For W4Se5S3 (P3m1), find the biaxial strain in the (0001) plane that gives an effective hole mass of 0.907 mₑ, to within 0.020 mₑ. You compute each setting with rev-vdW-DF2 in VASP. You can run the calculation only at -2, -1, 0, +1 and +2 %.

The first run, at 0 %, gives 0.862 mₑ.
That is too low, and one run does not show which way to go, so the second run uses -2 %. It gives 1.088 mₑ.
Between -2 % and 0 % the value crosses the target, so -1 % comes next. It gives 0.958 mₑ.
None of the available settings works. The results for -1 % and 0 % enclose the target of 0.907 mₑ, and both lie outside the tolerance. Of the two, 0 % comes closest with 0.862 mₑ. A linear estimate places the target at about -0.5 %.